### Looking through crystals that contain aluminium for a given minimum direct gap

Among 10 crystals that contain aluminium, I searched for one with a minimum direct gap of 0.927 eV, within 0.100 eV. The calculations used PBE in VASP, one candidate per run. Before these calculations, the structures were relaxed with PBEsol. The candidates and their known mean atomic mass:

```json
[
  {"candidate": "Y6AlInN8", "structure": "C2/m", "mean atomic mass (u)": 49},
  {"candidate": "GaAlN2", "structure": "R3m", "mean atomic mass (u)": 31},
  {"candidate": "AlBN2", "structure": "R3m", "mean atomic mass (u)": 16},
  {"candidate": "Ga3AlN4", "structure": "Cm", "mean atomic mass (u)": 37},
  {"candidate": "Al2GaInN4", "structure": "I-4", "mean atomic mass (u)": 37},
  {"candidate": "AlIn2SbP2", "structure": "Imm2", "mean atomic mass (u)": 73},
  {"candidate": "CaHfAl2O6", "structure": "R32", "mean atomic mass (u)": 37},
  {"candidate": "TaAlO4", "structure": "Cmc2_1", "mean atomic mass (u)": 45},
  {"candidate": "AlGa4Sb5", "structure": "R3m", "mean atomic mass (u)": 91},
  {"candidate": "Al3GaO6", "structure": "R-3", "mean atomic mass (u)": 25}
]
```

Among crystals that contain aluminium, a higher mean atomic mass mostly goes with a smaller minimum direct gap. That is what earlier results show. It guided my choice here. I started with Al2GaInN4, which gives 2.100 eV. Too high, so I picked Y6AlInN8, whose mean atomic mass is higher at 49 u. Its result is 0.894 eV. That settles it, after two runs in total.